At which biaxial strain in the (001) plane does the density of HfTiCN (P4/mmm) come to 9.38 g/cm³, within a tolerance of 0.01 g/cm³? To answer this, a series of PBE calculations was run in Quantum ESPRESSO 7.5. Calculations are available only at 0, +0.5, +1 and +1.5 %, so the answer can be given only in terms of these settings.

The first setting tried is 0 %, which gives 9.45 g/cm³. The present value is too high. Given that stretching a crystal usually lowers its density, the appropriate step is towards +1 %, and the run at that setting returned 9.31 g/cm³. The last two runs, joined by a straight line, suggest that the target lies at about +0.50 %. The next run therefore uses +0.5 %, the nearest setting available, and gives 9.38 g/cm³. With this value inside the tolerance, the search is complete, having taken three runs in total.